### The film height of InBiSb2Te6 (single layer) as a function of biaxial strain in its plane

We look for the biaxial strain in its plane that brings the film height of InBiSb2Te6 (single layer) to 7.24 Å, to within 0.01 Å, calculating with PBEsol in VASP 6.6.1. The settings available for the runs were -1.2, 0, +1.2 and +2.4 %, and no others.

Our first run is at 0 %, and it comes out at 7.35 Å. Since the value is too high and one run leaves the direction open, we add a run at +1.2 %, giving 7.25 Å. The result is within the tolerance, so the search is complete after two runs in total.